Screening crystals of space group P-62m by density of states at the Fermi level

The aim is to find, among 11 crystals of space group P-62m, one with a density of states at the Fermi level of 0.69 states/eV per atom to within 0.03 states/eV per atom. Each candidate was calculated in turn with PBE in VASP. From earlier calculations, the candidates have the following mean nearest-neighbour distances:

```
candidate	mean nearest-neighbour distance (Å)
Mn3Co3AsP2	2.3069
Ti3Mo3SiGe2	2.5729
Ni6Sn2B	2.2820
VRuSi	2.4626
RuWSi	2.4500
Ni6Sn2P	2.3436
AlNi6Sn2	2.4580
AlRu3W3Si2	2.4661
RuMoSi	2.4598
Ni6Pb2B	2.2812
Ga2Ni6B	2.2628
```

The choice is guided by earlier results for crystals of space group P-62m: in these, a larger mean nearest-neighbour distance usually comes with a higher density of states at the Fermi level.

1. We began with RuMoSi, which gives 1.23 states/eV per atom.
2. Above the target, hence a smaller mean nearest-neighbour distance: Ga2Ni6B, with 2.2628 Å, gives 0.67 states/eV per atom.

This meets the target of 0.69 states/eV per atom, so it is the crystal in question.